# Setting the mean nearest-neighbour distance of PtMo (Pmma) by biaxial strain in the (010) plane

This search determines the biaxial strain in the (010) plane that brings the mean nearest-neighbour distance of PtMo (Pmma) to 2.697 Å (tolerance 0.003 Å). Each run is an MEAM calculation in LAMMPS 22 Jul 2025. Runs are available only at -2.4, -1.6, -0.8 and 0 %.

We begin at 0 % and obtain 2.732 Å. The current value is too high, and stretching a crystal usually moves its atoms apart. This points to -0.8 % as the next setting. It gives 2.716 Å.

The last two results, joined by a straight line, point to about -1.75 %. We run the nearest available setting, -1.6 %, and obtain 2.699 Å. This is within the tolerance, and the search ends.